# Tuning of YIr2Si2 (I4/mmm) toward a target maximum zone-centre phonon frequency without LO shift by means of the pressure

Calculations with LDA, performed in VASP, are used to find the pressure that brings the maximum zone-centre phonon frequency without LO shift of YIr2Si2 (I4/mmm) to 539 cm⁻¹ within 2 cm⁻¹. Runs can be carried out at 0, 3, 6 and 9 GPa and at no other settings.

A first run at 3 GPa gives 525 cm⁻¹. As the value is too low and one run gives no indication of the direction to take, the calculation is repeated at 9 GPa, yielding 555 cm⁻¹. The straight line through the two latest values crosses the target at roughly 5.8 GPa. Accordingly, 6 GPa is chosen as the nearest available setting, and 540 cm⁻¹ is obtained. The target value, 539 cm⁻¹, is thus reached within the tolerance, and the search was stopped.